## Screening of sheets that contain tellurium by electron affinity

Target for this search: an electron affinity of 4.28 eV, within 0.02 eV, among 8 sheets that contain tellurium. The candidates are calculated one by one with vdW-DF-C09 in SIESTA.

The candidates and their mean nearest-neighbour distance, as obtained in earlier calculations, are as follows.

```
candidate          form  mean nearest-neighbour distance (Å)
MoTe2      single layer                               2.7401
GeTe       single layer                               2.7533
GeBi2Te4   single layer                               3.0403
BiSbTe3    single layer                               3.0594
SrBi2Te4   single layer                               3.1575
PbBi2Te4   single layer                               3.1340
Bi2Te3         2 layers                               3.1122
SnBi2Te4   single layer                               3.1072
```

Among sheets that contain tellurium, a larger mean nearest-neighbour distance has in earlier results mostly gone with a larger electron affinity, and the selection is made accordingly.

1. The search began with PbBi2Te4. Its electron affinity came out as 4.31 eV.
2. The value lies above the target. The next calculation was for Bi2Te3, which has a smaller mean nearest-neighbour distance (3.1122 Å), and the result was 4.44 eV.
3. The rule of thumb did not hold for Bi2Te3, whose result lies further from the target. The mean nearest-neighbour distance alone is not decisive, so the search proceeds. As the value is too high, the search moved to a smaller mean nearest-neighbour distance, choosing GeBi2Te4 (3.0403 Å). The calculation gave 4.17 eV.
4. The straight line through the two latest results met the target at a mean nearest-neighbour distance of about 3.0696 Å, and BiSbTe3, at 3.0594 Å, was the nearest candidate left. It gave 4.29 eV.

This identifies the crystal in question, and no further candidates were examined.